To find which of 13 crystals of four elements has an elastic constant C12 of 134.0 GPa, within 5.0 GPa, we run PET-OMat-S calculations in UPET on one candidate at a time. Earlier calculations give the volume per atom of each candidate:

| candidate | structure | volume per atom (Å³) |
|---|---|---|
| HfTi2CN2 | P-3m1 | 10.60 |
| Mn2Fe2Ni3Pd | P4mm | 12.41 |
| NaLi2LaSb2 | P-3m1 | 24.76 |
| Al2InSb2N | I-4m2 | 22.93 |
| Nb2CoCuSn2 | P3m1 | 17.24 |
| Sc2AlGaO6 | R3 | 10.65 |
| GaAgHg2Se4 | I-42m | 28.25 |
| CuGeAsSe | R3m | 22.61 |
| InNi3AgBi | P3m1 | 16.01 |
| Ba2HfMnO6 | P4/mmm | 13.91 |
| MnGaPtOs | R3m | 14.36 |
| TiFe2PbO6 | R3 | 11.94 |
| In8Co2AgAu | P422 | 20.83 |

We can use a trend from earlier results: in crystals of four elements, a larger volume per atom usually comes with a lower elastic constant C12.

1. The calculation for InNi3AgBi, the first candidate, gives 102.2 GPa.
2. That is too low, so the next crystal should have a smaller volume per atom: TiFe2PbO6, with 11.94 Å³. It gives 123.7 GPa.
3. This lies below the target. A crystal with a smaller volume per atom comes next, namely HfTi2CN2 (10.60 Å³), and the result is 137.5 GPa.

This crystal meets the target within the tolerance, and the search ends after three runs.